Searching crystals that contain silicon for a given minimum direct gap

This search looks for a crystal with a minimum direct gap of 2.197 eV, within 0.100 eV, among 8 crystals that contain silicon. The minimum direct gap is calculated with LDA in SIESTA 5.4.2, one candidate at a time. PBEsol was used for an earlier relaxation of the crystal structures. For all candidates, the mean atomic mass is known in advance. It is listed in the following table.

| candidate | structure | mean atomic mass (u) |
|---|---|---|
| Mg2SiSnO6 | R3 | 29.1 |
| SiO2 | Pna2_1 | 20.0 |
| SiO2 | P4_32_12 | 20.0 |
| Si3GeSn2 | Imm2 | 65.7 |
| Al2Ga2SiO8 | C2/m | 26.9 |
| Ca2SiO4 | Pnma | 24.6 |
| In2Si2O7 | C2/m | 36.2 |
| ZrSi2N4 | P2_1/m | 29.1 |

Earlier results cover crystals that contain silicon. They show that a higher mean atomic mass mostly comes with a smaller minimum direct gap. The workflow uses this to pick candidates. The first calculation is for Al2Ga2SiO8. The minimum direct gap is 3.365 eV. The result lies above the target. The search moves to a higher mean atomic mass. The next candidate is In2Si2O7, with 36.2 u. It yields 2.720 eV. The target is lower than this result. The next choice is Si3GeSn2, whose mean atomic mass is higher, at 65.7 u. It gives 0.211 eV. No crystal meeting the target of 2.197 eV was found. The search rule and the computed results narrow the mean atomic mass to the range from 36.2 u to 65.7 u. None of the candidates not yet computed lies within that range. The closest computed value was 2.720 eV, for In2Si2O7.